Here is how I searched 12 crystals that contain selenium for a minimum direct gap of 1.3 eV, to within 0.1 eV. Each candidate was calculated separately with LDA in Quantum ESPRESSO.

Earlier calculations give the volume per atom for each candidate, as follows:

| candidate | structure | volume per atom (Å³) |
|---|---|---|
| BaZrSeO2 | P4/mmm | 18.831 |
| Cd4HgSeS4 | I-4m2 | 24.537 |
| Pb2TeSe | R-3m | 29.822 |
| CdSe | zinc blende | 27.222 |
| Zn2BeTeSe2 | P3m1 | 21.502 |
| Ag2Se | Pn-3m | 27.922 |
| WMoSe2S2 | P-6m2 | 18.137 |
| Rb2CdSe2O6 | R-3m | 16.078 |
| BaCuSeF | P4/nmm | 19.039 |
| SiSe2 | CdI2 type | 20.558 |
| K5SeCl3 | P-62m | 40.331 |
| MgSe | zinc blende | 25.308 |

The choice was guided by earlier results on crystals that contain selenium: those with a larger volume per atom mostly have a smaller minimum direct gap.

The first candidate was BaZrSeO2. Its minimum direct gap is 1.9 eV. Too high. Next I took Zn2BeTeSe2, whose volume per atom is larger (21.502 Å³), and got 1.3 eV. That makes this the crystal I was after, matching 1.3 eV closely enough.